The volume per atom of crystals that contain aluminium: looking for a match

One at a time, 15 crystals that contain aluminium are examined with LDA in SIESTA 5.4.2 to find a crystal whose volume per atom comes to 9.34 Å³, within 0.60 Å³. For each candidate, the mean atomic mass is available in advance, as shown here.

```
candidate            mean atomic mass (u)
Sc2AlGaInN5 (Imm2)                  37.15
YAl2InN4 (P2/m)                     39.21
TaAl5 (R-3c)                        52.64
MgAl2Se4 (R-3m)                     56.31
AlInP2 (P3m1)                       50.94
AlBC (P-6m2)                        16.60
AlNi (CsCl type)                    42.84
TaAl2Cu (P4/mmm)                    74.61
AlNi2AgTe4 (I-42m)                  95.33
Al2Ga2SbN3 (Cm)                     44.65
Al2O3 (C2/m)                        20.39
AlGaPN (P3m1)                       35.42
AlIn2N3 (Cc)                        49.77
Zr3Al3PdRh2 (P-62m)                 74.10
YSc2AlN4 (C2/m)                     32.73
```

Among crystals that contain aluminium, previous calculations indicate that a higher mean atomic mass usually goes with a larger volume per atom. This trend informs which candidate to examine next.

Beginning with Zr3Al3PdRh2, the volume per atom is found to be 16.66 Å³.

Since the value is too high, the next candidate should have a lower mean atomic mass. Al2Ga2SbN3, with 44.65 u, gives 16.30 Å³.

Too high, then. Moving to a lower mean atomic mass leads to AlBC (16.60 u), for which the calculation returns 9.33 Å³.

The result identifies this crystal as the one sought, which concludes the search.